# Which of the crystals that contain germanium has the target shear modulus?

Among 10 crystals that contain germanium, we want one whose shear modulus comes to 69 GPa, within 2 GPa. Calculations run one candidate at a time with SevenNet-0 in SevenNet. Below is the mean nearest-neighbour distance of each candidate, as found in earlier calculations.

```json
[
  {"candidate": "Na2MgGeO4", "structure": "C2/m", "mean nearest-neighbour distance (Å)": 2.0656},
  {"candidate": "Pt3IrSi3Ge", "structure": "Pm", "mean nearest-neighbour distance (Å)": 2.4457},
  {"candidate": "Sr2Ca4GeSnO2", "structure": "Cmmm", "mean nearest-neighbour distance (Å)": 2.6275},
  {"candidate": "NbW3Si7Ge", "structure": "Imm2", "mean nearest-neighbour distance (Å)": 2.6181},
  {"candidate": "TiNbGe4", "structure": "F222", "mean nearest-neighbour distance (Å)": 2.6797},
  {"candidate": "PdRu3SiGe3", "structure": "Pm", "mean nearest-neighbour distance (Å)": 2.4576},
  {"candidate": "MgGeO3", "structure": "Pnma", "mean nearest-neighbour distance (Å)": 1.9486},
  {"candidate": "Ta2Si3Ge", "structure": "Amm2", "mean nearest-neighbour distance (Å)": 2.7113},
  {"candidate": "Zr4Cu4HgGe", "structure": "Cmmm", "mean nearest-neighbour distance (Å)": 2.6277},
  {"candidate": "ZrGeO4", "structure": "P4/nbm", "mean nearest-neighbour distance (Å)": 1.8778}
]
```

For crystals that contain germanium, earlier calculations suggest that the mean nearest-neighbour distance and the shear modulus tend to move in opposite directions: a larger mean nearest-neighbour distance mostly means a lower shear modulus. That guides which candidate to try.

The first candidate is Sr2Ca4GeSnO2, and its shear modulus comes out as 28 GPa.

Too low a value calls for a smaller mean nearest-neighbour distance. The candidate Na2MgGeO4, with 2.0656 Å, is calculated next and gives 68 GPa.

This is the crystal we were looking for, so the search stops here.